## Pressure required for a given lattice parameter c of PtSi (Pnma)

For PtSi (Pnma), the pressure was sought at which the lattice parameter c equals 5.92 Å to within 0.01 Å, using VASP 6.6.1 with r2SCAN. No settings other than 0, 4, 8 and 12 GPa are accessible in the calculations.

The search was started at 12 GPa, where a value of 5.87 Å was obtained. As the result is too low and pressure usually shortens the lattice parameters, the search was moved accordingly. With 8 GPa, 5.89 Å was obtained. The last step went in the right direction but not far enough, so the next run was made further on, at 4 GPa. It gave 5.92 Å. This lies within the tolerance, and the search was completed.